Our question: among 11 films that contain oxygen, which one has an ionisation energy of 7.05 eV, to within 0.20 eV? Each candidate is calculated separately with PBEsol in Quantum ESPRESSO.

The following table collects the mean nearest-neighbour distance of each candidate from earlier calculations.

| candidate | crystal structure | film | mean nearest-neighbour distance (Å) |
|---|---|---|---|
| Al2Ge2O7(001) | C2/c | 9.1 Å | 1.7488 |
| NbGaO4(100) | C2/m | 6.0 Å | 1.8896 |
| CsCuO(100) | Cmcm | 8.9 Å | 2.2090 |
| Zn2GeO4(110) | I-42d | 10.1 Å | 1.7952 |
| Ti4SO7(100) | – | 12 Å, S at the surface | 1.8708 |
| LiCoSeO(11-20) | R3m | 9.4 Å | 1.9823 |
| Na2ZnGeO4(010) | C222_1 | 7.7 Å | 1.8883 |
| Al2O3(100) | C2/m | 11.5 Å | 1.7918 |
| ZrO2(100) | P4_2/nmc | 3.6 Å | 1.9815 |
| LiBO2(010) | P2_1/c | 8.7 Å | 1.4864 |
| CaMg3Zn2O6(10-10) | – | 10 Å, Ca at the surface | 2.0560 |

Earlier results tell us something helpful about films that contain oxygen: those with a larger mean nearest-neighbour distance mostly have a lower ionisation energy. We let this guide the search.

The first candidate is Al2Ge2O7(001), and its ionisation energy comes out as 7.98 eV. Too high. The next candidate should have a larger mean nearest-neighbour distance, so we take Zn2GeO4(110), at 1.7952 Å, and get 7.85 eV. From a linear estimate through the last two points, the target lay near a mean nearest-neighbour distance of 2.0807 Å. The nearest candidate left was CaMg3Zn2O6(10-10), with 2.0560 Å. Its result was 2.87 eV. If the mean nearest-neighbour distance and the result were linked by a straight line, the target would sit at about 1.8371 Å. We choose Ti4SO7(100), whose mean nearest-neighbour distance of 1.8708 Å is closest, and get 6.93 eV. This lies within the tolerance, so the search ends with this crystal.